### Candidate search for a given volume per atom among crystals with the Heusler structure that contain cobalt

Which of 12 crystals with the Heusler structure that contain cobalt has a volume per atom of 12.3 Å³, within 0.1 Å³? The volume per atom is calculated with MACE-MPA-0 in MACE for one candidate at a time. The table lists the mean atomic mass of each candidate, known beforehand.

\begin{tabular}{lr}
\hline
candidate & mean atomic mass (u) \\
\hline
Al2CoIr & 76.28 \\
CoCu2Sn & 76.18 \\
TiFeCo2 & 55.39 \\
TiMnCo2 & 55.17 \\
MnCo2Sn & 72.88 \\
GaCoCu2 & 63.94 \\
MnCo2Pb & 95.00 \\
MnInCo2 & 71.91 \\
MnGaCo2 & 60.63 \\
MnCo2Si & 50.22 \\
MnCo2Ge & 61.36 \\
BeFeCo2 & 45.68 \\
\hline
\end{tabular}

For crystals with the Heusler structure that contain cobalt, earlier results indicate that mean atomic masses and volumes per atom mostly rise together. Candidates are chosen accordingly. The search begins with MnCo2Sn, which gives 13.4 Å³. Above target. MnCo2Ge, whose mean atomic mass is lower at 61.36 u, gives 11.8 Å³. By a linear estimate from the last two results, the target lies at about 64.96 u in mean atomic mass. Next is GaCoCu2 (63.94 u): 12.3 Å³. With a target of 12.3 Å³, this crystal meets the criterion, and no further crystals are needed.